### Matching a wanted electron affinity within films that contain chlorine

Among 12 films that contain chlorine, one with an electron affinity of 3.783 eV, within 0.100 eV, is sought. Calculations use HSE06 in VASP 6.6.1, for one candidate at a time. Before these calculations, the structures were relaxed with a different method, PBEsol.

The following table lists the band gap of the candidates. All values come from earlier calculations.

| candidate | crystal structure | film | band gap (eV) |
|---|---|---|---|
| CuCl(110) | zinc blende | 9.4 Å | 2.7 |
| Cd2AsCl(11-20) | P3m1 | 8.9 Å | 1.4 |
| KCl(001) | rock salt | 6.2 Å | 6.2 |
| SrCl2(010) | – | 13 Å, Cl at the surface | 6.4 |
| LiAgCl2(11-20) | R3m | 4.0 Å | 4.8 |
| CsHClF(010) | Ima2 | 10.3 Å | 6.3 |
| NaAgCl2(001) | – | 11 Å, Na at the surface | 3.3 |
| Cs2Ga2Br3Cl3(110) | Fmm2 | 11.3 Å | 1.6 |
| Li2AgCl3(010) | Immm | 5.2 Å | 4.7 |
| Si3Cl(111) | – | 9 Å, H-capped, Cl at the surface | 1.6 |
| Cu2Ag3Cl5(110) | – | 10 Å, Cu at the surface | 2.2 |
| Cd2PCl(11-20) | P3m1 | 6.5 Å | 2.0 |

In earlier results for films that contain chlorine, the band gap and the electron affinity mostly move in opposite directions. A larger band gap thus points to a smaller electron affinity. This guides the choice.

1. We start with NaAgCl2(001). The calculated electron affinity is 2.377 eV.
2. The result is too low. We turn to a smaller band gap and choose Cd2AsCl(11-20) (1.4 eV). It yields 4.092 eV.
3. The value exceeds the target. A larger band gap is called for. Cd2PCl(11-20) has 2.0 eV and gives 3.817 eV.

This crystal meets the target of 3.783 eV. No more candidates need testing.